Which share of Co replaced by Cu brings the mean nearest-neighbour distance of CoPdO2 (R-3m) to 1.9266 Å within 0.0005 Å? Runs with r2SCAN in VASP 6.6.1 answer this. Calculations exist for 0, 25, 50 and 75 % and for no other settings.

At 0 %, the first run gives 1.9221 Å. After a first run at the end of the range that came out too low, only one direction is left. 25 % gives 1.9250 Å. The linear estimate is about 39 %. We use 50 %, the nearest setting, and obtain 1.9263 Å. This is within the tolerance, so the search ends.